Let us ask at what strain along [001] under uniaxial stress the uniaxial stress of SnSb (rock salt) equals 1.059 GPa, allowing a tolerance of 0.100 GPa. The answer comes from calculations with PBEsol, made in VASP. For this question the available settings are -1, -0.5, +0.5 and +1 %, and the answer must be drawn from among them.

A first calculation at −1 % yields −1.516 GPa.

The value so far is too low. Since more stretching needs more tensile stress, the next setting lies on the side that corrects this, and it is −0.5 %. It gives −0.742 GPa.

By a linear estimate from the two latest runs the target lies at about +0.66 %, so the next run is made at +0.5 %, the nearest setting available. It gives 0.700 GPa.

The step was in the right direction but too short. A run further on, at +1 %, gives 1.347 GPa.

Neither +0.5 % nor +1 % gives a result within the tolerance, although the target of 1.059 GPa lies between them and they are neighbours among the available settings. Of the two, +1 % is closer, at 1.347 GPa. Drawing a straight line between the two results, one reaches the target at about +0.78 %.